**Finding the strain along [11-20] under uniaxial stress that gives MgCdS2 (P3m1) a chosen band gap**

Aim of this experiment: find the strain along [11-20] under uniaxial stress that brings the band gap of MgCdS2 (P3m1) to 1.868 eV (tolerance 0.007 eV). Method: PBE, as implemented in Quantum ESPRESSO 7.5. For this question, only the settings 0, +1.5, +3 and +4.5 % are open to us in the runs.

We start at 0 % and obtain 1.910 eV.

The first run used a setting at one end of the available range, and its result came out too high. Only settings on one side are left to try, so the next run uses +1.5 %. It gives 1.867 eV.

With this, the target of 1.868 eV is met within the tolerance, and the search stops.